For GaAl3N4 (Pm-3m), the question is what pressure gives a mean nearest-neighbour distance of 2.057 Å, within 0.002 Å. Runs at different settings were calculated in UPET with PET-OMat-S. It should be kept in mind that runs are possible only at 0, 4, 8 and 16 GPa.

The first run, at 0 GPa, gives 2.061 Å. Because pressure usually brings the atoms closer together, and the value at this point is too high, it makes sense to move to 4 GPa. This run gave 2.051 Å. The search ends without a match. The results for 0 GPa and 4 GPa bracket the target of 2.057 Å, but both are outside the tolerance, and there is no setting between them. The nearest result is 2.061 Å, from 0 GPa. Drawing a straight line between the two results gives an estimate of about 1.6 GPa for the target.